The question is which biaxial strain in the (0001) plane gives VMo3N4 (P-3m1) a volume per atom of 9.61 Å³, within 0.02 Å³. It is answered by calculations with PET-OMat-S, carried out in UPET. Calculations are available only at the following settings: -1, 0, +1 and +2 %.

The first run, at 0 %, gives 9.76 Å³. It is known that stretching a crystal usually gives it more volume. With the current value too high, the next run therefore uses -1 % and returns 9.62 Å³. That is close enough to 9.61 Å³, and no further runs are made. In total two runs were needed.